### Finding the biaxial strain in the (010) plane that gives Sr2HfTiO6 (Pmm2) a set volume per atom

We calculate the volume per atom of Sr2HfTiO6 (Pmm2) with r2SCAN in VASP at several values of the biaxial strain in the (010) plane until it equals 13.009 Å³ within 0.040 Å³. Only the settings -1.5, 0, +1.5 and +3 % are available for runs.

The first run, at +3 %, gives 13.581 Å³.
The current value is too high. As stretching a crystal usually gives it more volume, 0 % is the setting to try next. It gives 13.020 Å³.
This is within the tolerance of the target, so the search ends.